The task: among 17 crystals that contain potassium, find a crystal with a minimum direct gap of 3.003 eV, within 0.100 eV. VASP with r2SCAN calculates one candidate after another.

The following table collects the formation energy of the candidates, as earlier calculations give it.

| candidate | structure | formation energy (eV/atom) |
|---|---|---|
| KLaHf2O6 | P4/mmm | -3.65 |
| KScZr2O6 | Amm2 | -3.35 |
| K3Ta2NbB2O12 | Amm2 | -2.86 |
| KCaI3 | P4/mbm | -1.90 |
| KGe2Br5 | I4/mcm | -1.05 |
| K2NbAgS4 | Fddd | -1.19 |
| KSrZrNbO6 | F-43m | -3.24 |
| CsKCl2 | Cmcm | -2.19 |
| KBaI3 | P4/mbm | -1.97 |
| KIn3P2Te2 | P-4m2 | -0.54 |
| Rb2KVO8 | I-42m | -1.45 |
| KLiMgTe2 | I-4m2 | -1.22 |
| KIn3Sb2Te2 | P-4m2 | -0.50 |
| KLaSn2O6 | P4/mmm | -2.41 |
| KLaHf2O6 | Amm2 | -3.65 |
| KTeCN | Pbcm | -0.30 |
| ThKCuS3 | Cmcm | -1.71 |

Earlier results for crystals that contain potassium show that those with a higher formation energy mostly have a smaller minimum direct gap, and this guides the choice of the next candidate. A first calculation for KGe2Br5 yields 2.451 eV. The value falls short, so the search moves to a lower formation energy. Rb2KVO8, at -1.45 eV/atom, returns 1.679 eV. Here the rule of thumb fails: Rb2KVO8 moves away from the target, which shows that the formation energy is only part of the picture. Since the value is too low, we choose K3Ta2NbB2O12, with a lower formation energy of -2.86 eV/atom. The calculation gives 2.954 eV. So the search ends here, with the crystal it looks for.